# Selecting among crystals that contain boron by elastic constant C11

To find which of 11 crystals that contain boron has an elastic constant C11 of 224.9 GPa within 8.0 GPa, candidates are calculated singly with PET-OMat-S in UPET.

Below is the formation energy of each candidate, taken from earlier calculations.

| candidate | formation energy (eV/atom) |
|---|---|
| AlInB2N4 (P3m1) | -0.38 |
| AlB2PN2 (P3m1) | -0.63 |
| In5BN6 (P31m) | -0.01 |
| B4AsPN2 (R3m) | -0.08 |
| In2BP3 (I-4m2) | 0.05 |
| In2B2SbAsN2 (R3m) | 0.01 |
| B6Sb5As (P3m1) | 0.35 |
| B4SbAsP2 (R3m) | -0.01 |
| GaBSbP3 (P3m1) | 0.09 |
| Al2InB5N8 (I-4m2) | -0.63 |
| AlBAsN (P3m1) | -0.56 |

Earlier results for crystals that contain boron show that those with a higher formation energy mostly have a lower elastic constant C11. This trend guided the choice of candidates.

The search starts with In2B2SbAsN2, which gives 178.6 GPa. Since the value is below the target, B4AsPN2 is chosen for its lower formation energy of -0.08 eV/atom. Its result is 338.6 GPa. Since the value is above the target, In5BN6 is chosen for its higher formation energy of -0.01 eV/atom. Its result is 220.2 GPa. This crystal satisfies the target, and no further candidates are needed.